This study searches 12 crystals of space group P-43m for a longitudinal speed of sound of 5.20 km/s within 0.20 km/s. Each candidate is evaluated in turn with PET-OMAD-S as implemented in UPET. The mean nearest-neighbour distance of each candidate, known from earlier calculations, is listed below.

```
candidate  mean nearest-neighbour distance (Å)
Si3SnC4                                 1.9391
Cd3HgTe4                                2.8143
GaIn3N4                                 2.0423
GeC7                                    1.6434
Cd3HgSe4                                2.6367
Cd3HgS4                                 2.5257
B4As3N                                  1.8314
Li4Zn4PN3                               2.1779
Zn3CdTe4                                2.6608
AlGa3P4                                 2.3579
GaIn3Sb4                                2.7289
CuAg3I4                                 2.6672
```

For crystals of space group P-43m, earlier data suggest that the longitudinal speed of sound is mostly lower where the mean nearest-neighbour distance is larger, which is used to direct the search. The search starts with B4As3N, yielding 8.32 km/s. With the value too high, a larger mean nearest-neighbour distance is sought, and AlGa3P4 (2.3579 Å) is selected. It returns 6.12 km/s. A straight line through the last two results places the target at a mean nearest-neighbour distance of about 2.5781 Å. Of the remaining candidates, Cd3HgS4 (2.5257 Å) comes closest and gives 3.83 km/s. On the basis of the results obtained and the rule guiding the search, the sought crystal is expected to have a mean nearest-neighbour distance between 2.3579 Å and 2.5257 Å. None of the remaining untested candidates falls within this interval, and the search therefore ends without a match after three runs. The closest result was obtained for AlGa3P4, at 6.12 km/s.